# Identifying a crystal with a prescribed formation energy among crystals that contain niobium

Calculations with WC in SIESTA 5.4.2 are used to find, among 13 crystals that contain niobium, a crystal with a formation energy of -1.89 eV/atom, within 0.10 eV/atom. The candidates are treated one at a time. Earlier calculations provide the mean nearest-neighbour distance for every candidate. These values are collected below.

<table>
<tr><th>candidate</th><th>structure</th><th>mean nearest-neighbour distance (Å)</th></tr>
<tr><td>Zr2Nb2MoN5</td><td>R3m</td><td>2.2099</td></tr>
<tr><td>Zr2Nb2RuN5</td><td>R3m</td><td>2.1931</td></tr>
<tr><td>Hf3TiNb2N6</td><td>P-3m1</td><td>2.2049</td></tr>
<tr><td>TaNb3Ge4Sb2As2</td><td>I4mm</td><td>2.7127</td></tr>
<tr><td>TiNbCN</td><td>P4/mmm</td><td>2.1733</td></tr>
<tr><td>Sr2TiNbO6</td><td>P4/mmm</td><td>2.1256</td></tr>
<tr><td>NbMo4</td><td>Fmmm</td><td>2.7140</td></tr>
<tr><td>LiNb2AgO6</td><td>R3</td><td>1.9757</td></tr>
<tr><td>Zr2NbN3</td><td>P-3m1</td><td>2.2481</td></tr>
<tr><td>TaNb3Sb4</td><td>Pmm2</td><td>2.7928</td></tr>
<tr><td>NbRe3</td><td>Cmmm</td><td>2.6870</td></tr>
<tr><td>TaNb3N4</td><td>Pmm2</td><td>2.2134</td></tr>
<tr><td>Sr2HfNbO6</td><td>I4/m</td><td>2.1467</td></tr>
</table>

Earlier results for crystals that contain niobium show that those with a larger mean nearest-neighbour distance mostly also have a higher formation energy. This tendency guides the choice of candidates here.

Starting with TaNb3Ge4Sb2As2, the calculated formation energy is -0.36 eV/atom. To lower the result, a candidate with a smaller mean nearest-neighbour distance is selected, namely Zr2NbN3 (2.2481 Å). It yields -1.91 eV/atom. With this result, the crystal sought has been found, the target of -1.89 eV/atom having been met after two runs.